Question: at which biaxial strain in the (0001) plane does the in-plane stress of Ga3InO6 (R3) reach 7.5 GPa, within 0.8 GPa? Calculations with PBEsol in VASP 6.6.1 are used to find out. The available settings are -2, -1, +1 and +2 %, and no others can be run.

Starting at -2 %, the calculation gives -8.9 GPa. So far the value is too low. Known from physics: more stretching needs more tensile stress. Next run uses +1 % and gives 4.0 GPa. A straight line through the last two runs reaches the target at about +1.8 %. The nearest available setting is +2 %, which gives 7.8 GPa. That is within the tolerance of the target, so the search stops here.